Which of 9 crystals of space group P-43m that contain tellurium has a Grüneisen parameter of 0.83, within 0.02? We calculate the Grüneisen parameter for one candidate at a time, with PBEsol in VASP.

We already know the bulk modulus of every candidate from earlier calculations. Here they are.

| candidate | bulk modulus (GPa) |
|---|---|
| Zn4Te3S | 56.10 |
| ZnCd3Te4 | 43.68 |
| Zn3HgTe4 | 47.95 |
| Be3CdTe4 | 54.64 |
| Zn3BeTe4 | 53.08 |
| Mg3HgTe4 | 37.54 |
| Mg3ZnTe4 | 39.45 |
| Mg3CdTe4 | 37.53 |
| Zn4Te3Se | 53.16 |

Earlier data on crystals of space group P-43m that contain tellurium show a trend. Those with a higher bulk modulus mostly also have a larger Grüneisen parameter. We let this trend guide the search.

We start with Zn4Te3Se. The result is 0.87. This is too high. So we pick a crystal with a lower bulk modulus: Zn3BeTe4, with 53.08 GPa. It gives 0.88. The rule of thumb fails for Zn3BeTe4. Its value moves the wrong way. The bulk modulus explains only part of the trend. The search continues. We need a lower value, so we move to a lower bulk modulus. Zn3HgTe4 has 47.95 GPa and gives 0.83. This is the crystal we are looking for, so the search ends.